Finding the strain along [010] under uniaxial stress at which ZrHf3N4 (Imm2) reaches a chosen uniaxial stress

The task in this exercise is to find the strain along [010] under uniaxial stress that brings the uniaxial stress of ZrHf3N4 (Imm2) to −8.020 GPa, to within 1.000 GPa, using PBE as implemented in VASP 6.6.1. Calculations are available only at the following settings: -2, -1, +1 and +2 %.

Starting at +1 %, the calculation yields 4.840 GPa. The value so far is too high. Because more stretching needs more tensile stress, the next setting should lie on the side this indicates, so we try −2 %. It gives −10.321 GPa. Since the target falls between the values at −2 % and +1 %, the next run is at −1 %, between the two. The result is −5.043 GPa. Here the search ends without success. The results for −2 % and −1 %, two neighbouring settings, bracket the target of −8.020 GPa, and neither is close enough. We report −2 % as the closest, with −10.321 GPa. A straight line between the two would reach the target at about −1.6 %.